## A target mean nearest-neighbour distance among crystals that contain titanium

Using PBEsol in VASP 6.6.1, the mean nearest-neighbour distance is calculated candidate by candidate until one of the 10 crystals that contain titanium comes within 0.0300 Å of 2.1573 Å. Below, each candidate is shown with its mean atomic mass, which is available in advance.

```
candidate   structure  mean atomic mass (u)
TiAlSb2O6        Pmm2                 41.44
TiSn3Te4S4        R3m                 86.89
ZrHfTi2N4       I-4m2                 52.68
TiInAgPd        F-43m                 94.24
TiNbSn2O6      P4/mmm                 47.42
TiTaVSi6           P2                 49.81
TiWSi2             Pm                 71.97
Sr2TiIrO6        I4/m                 51.13
TiWCN          P4/mmm                 64.43
TiGeO4           Cmmm                 30.75
```

Guided by earlier results for crystals that contain titanium, the search assumes that a higher mean atomic mass mostly means a larger mean nearest-neighbour distance.

For TiSn3Te4S4, the first candidate, the result is 2.6051 Å. The result exceeds the target. Moving to a lower mean atomic mass, the next candidate is ZrHfTi2N4 (52.68 u), which gives 2.1622 Å. The search ends here, since this crystal meets the target of 2.1573 Å.